To find the biaxial strain in the (001) plane that brings the density of Si2GeO6 (C2) to 3.09 g/cm³ (tolerance 0.01 g/cm³), we ran a series of SevenNet-l3i5 calculations in SevenNet. Within this study, runs can be made at -2.4, -1.2, 0, +1.2 and +2.4 % and at no other setting.

At 0 %, the initial calculation yields 3.04 g/cm³. At this stage the result was too low. It is known that stretching a crystal usually lowers its density, so -2.4 % was chosen next, giving 3.16 g/cm³. A straight line through the last two runs reaches the target at about -1.0 %. The nearest available setting, -1.2 %, gives 3.10 g/cm³. The result agrees with the target of 3.09 g/cm³ within the tolerance, so the search stopped here.